## Control of the transverse strain of AlSb (Cmcm) by the strain along [010] under uniaxial stress

Which strain along [010] under uniaxial stress gives AlSb (Cmcm) a transverse strain of −0.556 %, within 0.070 %? Runs with PBEsol in the unnamed plane-wave code settle the question. Calculations are available only at the following settings: -3, -1.5, +1.5 and +3 %.

Starting at +1.5 %, the value comes out as −0.321 %.
The result is too high, and because a crystal that is stretched in one direction usually shrinks across it, the next setting is +3 %. It yields −0.573 %.
The target of −0.556 % is thus met within the tolerance, and the search stops here.